# Which biaxial strain in the (001) plane gives TeH2O4 (P2_12_12_1) the wanted minimum direct gap

Calculations with r2SCAN+D3(BJ) in VASP determine at which biaxial strain in the (001) plane the minimum direct gap of TeH2O4 (P2_12_12_1) reaches 2.42 eV, to within 0.01 eV. The accessible settings are limited to -2.25, -1.5, -0.75 and 0 %.

The search starts at -0.75 %, which gives 2.39 eV.

The value lies below the target. With one point the direction is unknown, so a second run follows at -1.5 %, giving 2.42 eV. The value falls within the tolerance, and no further runs are needed.